The goal is an ionisation energy of 4.794 eV, within 0.005 eV, for GeSiC2 (I-42d). The setting to adjust is the thickness of a hydrogen-capped film with (110) faces, and each run uses PBE in VASP 6.6.1. The settings that can be run are 6.4, 7.9, 9.5 and 11.1 Å, and nothing in between.

We start at 6.4 Å and obtain 4.898 eV. Since the starting setting was an extreme one and its result came out too high, the search can only move in one direction. Trying 9.5 Å gives 4.812 eV. The last step went the right way but not far enough, so the next run is at 11.1 Å. It gives 4.793 eV. At 11.1 Å, with 4.793 eV, the target of 4.794 eV is met. The search took three runs.